We sought the biaxial strain in the (001) plane at which the density of Si2GeO6 (C2) reaches 2.89 g/cm³, within 0.01 g/cm³, using rigid-ion Morse calculations in LAMMPS. Runs can be carried out only at 0, +1.2, +2.4 and +3.6 %, with no intermediate settings.

At 0 %, the initial run returns 3.02 g/cm³. So far the value is too high. It is known that stretching a crystal usually lowers its density, and the search therefore continues with +1.2 %, for which we obtain 2.95 g/cm³. According to a linear estimate from the last two runs, the target is reached at about +2.2 %. At +2.4 %, the closest available setting, we find 2.89 g/cm³. The value is within the tolerance, which ends the search.